Task: find the biaxial strain in the (001) plane at which the volume per atom of SnPbSeS (Pmm2) reaches 27.66 Å³, within 0.04 Å³. Calculations with PBE in VASP answer this. The available settings are limited to -2.25, -1.5, -0.75 and 0 %. No other values can be run.

The first run, at 0 %, gives 28.25 Å³. The current value is too high, and stretching a crystal usually gives it more volume. The search therefore moves to −0.75 %. The result there is 28.01 Å³.

The last two runs, joined by a straight line, meet the target at roughly −1.84 %. The next run is at −1.5 %: 27.79 Å³. A straight-line estimate gives about −1.94 %. The nearest setting, −2.25 %, yields 27.58 Å³. Look at −2.25 % and −1.5 %. No other setting lies between them. The target of 27.66 Å³ falls between their results. But both results miss the tolerance. So the search ends with −2.25 % as the closest, at 27.58 Å³. Drawing a straight line between the two results gives about −1.96 %.